The aim here is to find the biaxial strain in the (10-10) plane at which ScGaInN3 (P3m1) has a band gap of 1.50 eV, within 0.01 eV. The calculations use PBE in CP2K. We only have calculations at -2.4, -1.6, -0.8 and 0 %, so those are the settings to choose from.

A first calculation at 0 % comes out at 1.38 eV. At the end of the range, the first run gave a value that is too low. That leaves settings on one side only. Next is -1.6 %, which gives 1.50 eV. That is within the tolerance, so the search stops here.